## Searching crystals that contain sulfur for a given longitudinal speed of sound

The search covers 12 crystals that contain sulfur, looking for a longitudinal speed of sound of 3.82 km/s give or take 0.10 km/s. Each candidate is calculated in turn, with LDA in SIESTA 5.4.2.

From earlier calculations, the candidates have the following values of volume per atom.

```
candidate,structure,volume per atom (Å³)
Sn3SeS2,P-3m1,24.5
BaAg2S2,P-3m1,22.2
Na7LiS4,P-43m,21.2
Mg2ZnHgTe3S,Pmm2,28.8
SrGeS3,cubic perovskite,21.5
BaSnSO6,F-43m,12.2
Zn2HgS3,R3m,20.9
Cd5Se4S,R3m,26.8
Cd3SeS2,P-3m1,20.0
AlGaS3,R32,17.3
ZrS,WC type,17.0
SnS,WC type,23.2
```

Among crystals that contain sulfur, a larger volume per atom has mostly gone with a lower longitudinal speed of sound in earlier results. The search uses this as a guide, within crystals that contain sulfur.

For Cd3SeS2, the first candidate, the longitudinal speed of sound is 4.58 km/s.

Above the target, so the search moves to a larger volume per atom. SnS, with 23.2 Å³, gives 3.84 km/s.

The crystal matches the target of 3.82 km/s, so no further crystals need checking.